Which value of the pressure brings ZnSn2Pb3S6 (P4mm) to the wanted lattice parameter c

The question was what pressure brings the lattice parameter c of ZnSn2Pb3S6 (P4mm) to 17.4138 Å, give or take 0.0100 Å. I searched for the answer with r2SCAN in VASP. Any run I do has to be at one of 0, 0.5, 1 and 1.5 GPa, as no other settings are possible.

I started at 0 GPa and got 17.4972 Å. The last result was too high, and since pressure usually shortens the lattice parameters, 0.5 GPa was the sensible next setting. That run gave 17.4077 Å. That falls within the tolerance, so I did not need further runs. It took two runs in all. Exactly 17.4138 Å should be reached near 0.466 GPa, interpolating between the results.